## Crystals of four elements: selection of a crystal with a given shear modulus

A crystal with a shear modulus of 44 GPa, within a tolerance of 4 GPa, is sought among 14 crystals of four elements. Calculations are performed one crystal at a time, with PET-OMat-S in UPET.

Earlier calculations provide the volume per atom for every candidate, as shown below.

| candidate | structure | volume per atom (Å³) |
|---|---|---|
| Al4In3As4P3 | R3m | 24.72 |
| Mn2FeNi12Pd | Pmmm | 11.39 |
| MgZnCd2Te4 | Aem2 | 34.08 |
| AlGa2SbAs2 | Cm | 25.69 |
| HfTiNbN3 | P-3m1 | 10.80 |
| Ti3Pd3Si2Ge | P-62m | 15.36 |
| CuAuPdSn | Pmm2 | 16.79 |
| Ti3Co3SiGe2 | P-62m | 13.47 |
| VNiSiGe | Pmn2_1 | 13.02 |
| Al4NiIr2Ru | Pmmm | 13.25 |
| Ta2NiRuSi2 | R-3m | 16.65 |
| VGaCu2Se4 | I-4 | 22.49 |
| TiTaV2Si4 | Pmm2 | 14.42 |
| Ge4SnTe4S | R3m | 27.90 |

Earlier results for crystals of four elements show that those with a larger volume per atom mostly have a lower shear modulus. This is used to guide the choice of candidates. A first calculation for Al4In3As4P3 gave a shear modulus of 34 GPa. To bring the value up, the next pick had a smaller volume per atom. It was VGaCu2Se4, whose volume per atom was 22.49 Å³, and the result was 19 GPa. The result for VGaCu2Se4 moved away from the target, contrary to the rule of thumb, so the volume per atom is evidently not the only factor. The search continues. As the last result is too low, CuAuPdSn, with a smaller volume per atom (16.79 Å³), was calculated next and gave 20 GPa. Being below the target, the result points to a smaller volume per atom. For Mn2FeNi12Pd (volume per atom 11.39 Å³), the calculation gave 86 GPa. Joining the last two results by a straight line, the target corresponds to a volume per atom of approximately 14.83 Å³. The calculation for TiTaV2Si4, the nearest remaining candidate at 14.42 Å³, gave 44 GPa. The target of 44 GPa is thereby met within the tolerance, and this crystal is identified as the one sought.